Searching crystals that contain chlorine for a target effective electron mass

We search 14 crystals that contain chlorine for one with an effective electron mass of 0.43 mₑ, within 0.02 mₑ, and calculate each candidate in turn with SCAN in VASP 6.6.1. Previous calculations supply the band gap for all candidates. We list them here.

```
candidate   structure  band gap (eV)
CsInCl3         Fm-3m           1.92
Mg2PCl           P3m1           2.35
Rb2AgBiCl6      Fm-3m           1.96
LaTeCl         P4/nmm           0.99
Ca3SbCl3        Pm-3m           2.15
Na4Br3Cl        Pm-3m           5.24
BaCl2        fluorite           6.08
KAgCl2          P-3m1           3.12
Cs2AgBiCl6      Fm-3m           1.98
AlAuAsCl          R3m           1.20
CaCl2          rutile           5.93
KCdCClO3        P-6m2           2.09
MgCl2          rutile           5.59
PbClF          P4/nmm           3.76
```

The choice of candidates follows earlier results for crystals that contain chlorine, in which those with a larger band gap mostly show a larger effective electron mass.

We start with Cs2AgBiCl6, which gives 0.38 mₑ.

This is too low, so we move to a crystal with a larger band gap: Mg2PCl, with 2.35 eV. It gives 0.31 mₑ.

The result for Mg2PCl runs against the rule of thumb, so other factors besides the band gap play a part. Since the value is too low, we try KAgCl2, which has a larger band gap (3.12 eV). It gives 0.39 mₑ.

A straight line through the last two results puts the target at a band gap of about 3.50 eV. Of the crystals left, PbClF comes nearest, with 3.76 eV. It gives 0.44 mₑ.

That makes this crystal the one we want, and we stop here.